Question: which of 14 crystals of four elements reaches an effective hole mass of 0.4 mₑ, to within 0.1 mₑ? Candidates are run one after another with LDA in CP2K 2026.2. The crystal structures were relaxed with PBEsol before these calculations. Earlier calculations have already provided the band gap for all candidates. They are:

```
candidate           band gap (eV)
YScIn2O6 (R3)                2.63
LaSc5GaN7 (Cm)               0.32
Al2Ga2SiO8 (C2/m)            3.24
AlGa3In2N6 (Cm)              1.07
Cs4IClF2 (P4/mnc)            3.60
YAlIn2N4 (P3m1)              0.83
ScIn2B3N6 (P31m)             1.67
ZrTiZn2O6 (R3)               2.63
MgCdSn2O6 (R3)               1.55
Mn2SeSO8 (Amm2)              0.49
LaYSc2O6 (Cm)                3.19
Mg2Zn3HgTe6 (P3m1)           0.55
MgGe2SnN4 (Cm)               0.73
YScInN3 (I4mm)               0.51
```

Earlier results for crystals of four elements show that those with a larger band gap mostly have a larger effective hole mass. This helps decide which candidate to try next.

1. We start with YScIn2O6, which gives 1.5 mₑ.
2. Since that is too high, we pick AlGa3In2N6, whose band gap is smaller at 1.07 eV. Its result is 0.4 mₑ.

This is the crystal the search was after, found after two runs.